Which of 13 crystals that contain cobalt has a density of 3.797 g/cm³, within 0.200 g/cm³? We calculated the density with rev-vdW-DF2 in VASP, one candidate at a time.

The following table gives the known mean atomic mass of each candidate.

```json
[
  {"candidate": "CoIrCl6", "structure": "C2", "mean atomic mass (u)": 58.0},
  {"candidate": "CoCl2", "structure": "fluorite", "mean atomic mass (u)": 43.3},
  {"candidate": "CrCoS2Br2", "structure": "Pmm2", "mean atomic mass (u)": 55.8},
  {"candidate": "CoC2S2N2", "structure": "C2/m", "mean atomic mass (u)": 25.0},
  {"candidate": "Sr3Co2S5Cl2", "structure": "I4/mmm", "mean atomic mass (u)": 51.0},
  {"candidate": "CoNiO4", "structure": "Amm2", "mean atomic mass (u)": 30.3},
  {"candidate": "CoNiSi4", "structure": "R-3m", "mean atomic mass (u)": 38.3},
  {"candidate": "CoBr2Cl", "structure": "Cmcm", "mean atomic mass (u)": 63.5},
  {"candidate": "Co2SeS", "structure": "P4mm", "mean atomic mass (u)": 57.2},
  {"candidate": "HfVCo2", "structure": "P4/mmm", "mean atomic mass (u)": 86.8},
  {"candidate": "ZrTaCo4Si4", "structure": "Cmmm", "mean atomic mass (u)": 62.0},
  {"candidate": "Co2SeS", "structure": "P3m1", "mean atomic mass (u)": 57.2},
  {"candidate": "Li2Co3F8", "structure": "R-3m", "mean atomic mass (u)": 26.4}
]
```

Earlier results for crystals that contain cobalt show that those with a higher mean atomic mass mostly have a higher density. This trend was used to guide the choice among the candidates. The search started with ZrTaCo4Si4, whose density comes out as 7.935 g/cm³. The value lies above the target. The next candidate, Li2Co3F8, has a lower mean atomic mass of 26.4 u and gives 3.796 g/cm³. This agrees with the target of 3.797 g/cm³ within the tolerance, so this crystal is the one sought, identified after two runs.